For TaPbSe2 (P-6m2), the thickness of a film with (11-20) faces yielding a work function of 4.153 eV to within 0.020 eV is sought. PBEsol calculations with VASP 6.6.1 are used for this purpose. The search was confined to the discrete settings 3.4, 5.1, 6.8 and 8.5 Å.

The first run, at 3.4 Å, gives 4.491 eV. The value from the first run at an extreme setting was found to be too high, which left settings on one side only. 5.1 Å was taken next and gave 4.470 eV. The last step went in the right direction but not far enough, so 8.5 Å is tried next, giving 4.165 eV. The target of 4.153 eV is thus met within the tolerance, and no further runs were required.

All runs described above are listed in the table below in the order in which they were performed.

| thickness (Å) | work function (eV) |
|---|---|
| 3.4 | 4.491 |
| 5.1 | 4.470 |
| 8.5 | 4.165 |